I am searching for the pressure that brings the lattice parameter c of Ti3V2CN4 (R3m) to 36.386 Å, within 0.020 Å. Each run is a SevenNet-l3i5 calculation in SevenNet. For this, I am restricted to runs at 0, 3, 6, 9 and 12 GPa.

At 0 GPa the result is 36.497 Å. So far the result is too high. I know that pressure usually shortens the lattice parameters, so the next setting to try was 3 GPa. It gave 36.393 Å. Close enough to 36.386 Å. Search done.